Search among 10 crystals of space group Pmma for a formation energy of -0.5509 eV/atom, tolerance 0.0600 eV/atom. Each candidate run separately with SevenNet-l3i5 in SevenNet 0.13.0. Candidates and their mean atomic mass, known in advance:

```
candidate	mean atomic mass (u)
AgW	145.86
MnCoTe2	92.27
TaNbC2	74.47
TiPd	77.14
YScAl4	40.30
Li2BiSbTe4	106.88
KLaZr2O6	45.64
Sr6GeSnO2	74.91
Co2SiGe	54.65
NiCuSn2	89.91
```

For crystals of space group Pmma, a higher mean atomic mass mostly goes with a higher formation energy. That is from earlier results. We use it to pick the next candidate.

1. First calculation, MnCoTe2: -0.0245 eV/atom.
2. The value is too high. With a lower mean atomic mass of 77.14 u, TiPd is next and gives -0.5705 eV/atom.

The crystal we looked for is found. The search ends.